**Picking a crystal with a set density from crystals of space group C2/m that contain oxygen**

This brief searches 10 crystals of space group C2/m that contain oxygen for one whose density is 7.121 g/cm³, to within 0.100 g/cm³. Each candidate is calculated in turn with PBE+D3(BJ), using GPAW.

The known values of the mean atomic mass for all candidates are as follows.

```
candidate,mean atomic mass (u)
Sb4TeSeO4,75.8
Y4TeSeO4,62.6
NiPtO4,53.0
Li3Al2GaO6,20.0
P2TeO8,28.9
Nb2O5,38.0
Mn5SbO12,32.7
As4TeSeO4,57.0
Li3GaIn2O6,34.7
MgCdH4O4,20.5
```

The choice here is guided by earlier results for crystals of space group C2/m that contain oxygen: a higher mean atomic mass mostly comes with a higher density.

We start with Y4TeSeO4, which gives 5.782 g/cm³. The result lies below the target. The next candidate therefore has a higher mean atomic mass: Sb4TeSeO4, at 75.8 u, which gives 7.166 g/cm³. That matches the target of 7.121 g/cm³, so this is the crystal that was sought.